Task: find the strain along [0001] under uniaxial stress at which ZrN (NiAs type) has a mean nearest-neighbour distance of 2.2794 Å (tolerance 0.0005 Å). Method: PBEsol, in Quantum ESPRESSO. The admissible settings are -1, -0.5, 0, +0.5 and +1 %, and no others.

Run 1 (0 %): 2.2765 Å.

It is known that stretching a crystal usually moves its atoms apart. With the value too low, the search moves to +0.5 %, which gives 2.2792 Å.

That meets the target: +0.5 %, with 2.2792 Å, after two runs.